The aim is to find the pressure that brings the volume per atom of Ti3AlC (Pm-3m) to 14.60 Å³ within 0.03 Å³. We calculate this with SevenNet-0 in SevenNet 0.13.0. We compute this quantity only at 0, 2, 4 and 6 GPa.

A first calculation at 2 GPa gives 14.37 Å³.

With the current value too low, we turn to 0 GPa, because pressure lowers the volume per atom. This run yields 14.60 Å³.

With this value inside the tolerance around the target of 14.60 Å³, the search concludes.